How I found the strain along [110] under uniaxial stress for a chosen minimum direct gap in YSc2InN4 (I4/mmm)

The question is at which strain along [110] under uniaxial stress the minimum direct gap of YSc2InN4 (I4/mmm) reaches 0.608 eV, within 0.005 eV. I answered it with PBEsol calculations in FLEUR. The structures were relaxed beforehand with PBE, not with the method used for these values. I can only run the calculations at -2.4, -1.6, -0.8 and 0 %, so the answer has to come from one of those settings.

First I tried -1.6 %. That gives 0.576 eV. That is too low, and one run doesn't tell me which way to go, so I made a second run at -0.8 %. It gives 0.611 eV. That is within the tolerance, so I stopped there. For exactly 0.608 eV, interpolation between the runs gives about -0.869 %.